Matching a target volume per atom within crystals of four elements

This section identifies a crystal among 14 crystals of four elements whose volume per atom equals 9.7 Å³ within 0.6 Å³. Each candidate is calculated in turn with PBEsol in the unnamed plane-wave code.

The following table gives the known mean atomic mass of each candidate.

```
candidate             mean atomic mass (u)
AlGaSbAs (P3m1)                      73.35
AlGa2As2P (Imm2)                     57.87
ZrHfV2N4 (Cmmm)                      53.45
TaNbMoC3 (I4mm)                      67.64
SrCeAlO4 (I4mm)                      45.53
Sr2Mn2ZnSn3 (I4mm)                   88.33
Ni4PtRuSi6 (I-42m)                   58.29
TaIrWMo (F-43m)                     163.24
Ni7PdSi4Ge4 (Pm)                     57.51
Zr2Hf2NbO10 (R-3m)                   52.82
Zr2Hf2SnSe10 (R-3m)                  96.52
Mg14CoCuO16 (P4/mmm)                 22.46
Y2MnCo2Ni (Pmna)                     68.22
AlGa3In2As6 (P3m1)                   76.28
```

For crystals of four elements, a higher mean atomic mass mostly goes with a larger volume per atom in earlier results. We use this trend to choose the next candidate.

The first candidate is AlGa2As2P, whose volume per atom comes out at 21.9 Å³. Since the result is too high, the next candidate has a lower mean atomic mass. Mg14CoCuO16 (22.46 u) gives 9.3 Å³. This makes it the crystal sought, and the search stops here.